Finding a crystal with a wanted minimum direct gap among crystals that contain oxygen

Using HSE06@PBE in GPAW 26.7.0, I calculated the minimum direct gap for one candidate at a time, to find which of 10 crystals that contain oxygen reaches 1.2 eV within 0.2 eV. For the structures themselves, I relied on an earlier relaxation with PBEsol. Below is the mean atomic mass of every candidate, which did not need to be calculated:

```
candidate  structure  mean atomic mass (u)
Lu3AlO6           Pm                    65
PbSb2O6        P-31m                    61
AlBiO4        P3_121                    50
SrZrO2           R3m                    53
LiAlO2          R-3m                    16
LiClO3        P2_1/m                    18
SrHfAl2O6        R32                    42
MgZn3O4        I-42m                    36
Ta2ZnO6     P4_2/mnm                    58
Li2HfWO6        P4/m                    47
```

The search was guided by a trend seen in earlier results for crystals that contain oxygen, namely that a higher mean atomic mass mostly comes with a smaller minimum direct gap.

I began with MgZn3O4, whose minimum direct gap came out as 3.1 eV.

That is too high, so I took a crystal with a higher mean atomic mass next: SrZrO2, with a mean atomic mass of 53 u. It gave 1.2 eV.

This is the crystal sought. The search took two runs in total.